At which biaxial strain in the (001) plane does the minimum direct gap of CoAsP (P2_1) reach 0.495 eV, within 0.005 eV? I answer this with PBEsol calculations in GPAW 26.7.0. The calculations start from structures previously relaxed with PBE. I could only run the calculations at -3.6, -2.4, -1.2 and 0 %.

The first run, at 0 %, gives 0.386 eV. The first run uses the setting at one end of the range and gives a value that is too low. Only settings on one side remain, so -1.2 % comes next. It gives 0.433 eV. A linear estimate gives about -2.8 %. The nearest setting to that is -2.4 %, where the result is 0.472 eV. A linear estimate from the last two runs puts the target near -3.1 %, so I run at -3.6 %, the closest available setting. It gives 0.494 eV. This result is within the tolerance, which ends the search after four runs.